## Biaxial strain in the (100) plane as a means of fixing the volume per atom of NbVO4 (I-4m2)

The question is at which biaxial strain in the (100) plane the volume per atom of NbVO4 (I-4m2) comes to 12.08 Å³ to within 0.01 Å³. It is answered by calculations with PBEsol in VASP 6.6.1. Calculations can be carried out at the following settings only: -0.5, 0, +0.5 and +1 %.

First setting: +0.5 %. Result: 12.02 Å³.

At this stage the result is too low, and stretching a crystal usually gives it more volume. Setting +1 % is therefore run next. It gives 12.08 Å³. The result agrees with the target of 12.08 Å³ to within the tolerance, so the search is complete after two runs.